## A target band gap among crystals that contain phosphorus

HSE06 calculations in VASP are run on 10 crystals that contain phosphorus, one at a time, until one shows a band gap of 1.2 eV within 0.1 eV. The geometries come from a prior relaxation with r2SCAN. The mean atomic mass of each candidate is already known:

| candidate | mean atomic mass (u) |
|---|---|
| NbPO5 (C2/c) | 29.12 |
| CdHgAs2P2 (C222) | 87.47 |
| In3As2P (I-4m2) | 87.55 |
| GePbP2 (I-42d) | 85.44 |
| In4Cu2AsPSe4 (C222) | 84.01 |
| In5AsP4 (Imm2) | 77.29 |
| Cd2Sn2AsP3 (C2) | 78.76 |
| Cd2SiGeP4 (I-4) | 56.18 |
| ZnInPTe (R3m) | 84.69 |
| Al5As4P (Imm2) | 46.56 |

Among crystals that contain phosphorus, a higher mean atomic mass has mostly gone with a smaller band gap in earlier results, and the search uses this.

The search starts with Cd2SiGeP4, which yields 2.1 eV. To bring the value down, the next choice has a higher mean atomic mass: In5AsP4, with 77.29 u, giving 1.2 eV. This crystal is the one that was looked for, so the search ends after two runs.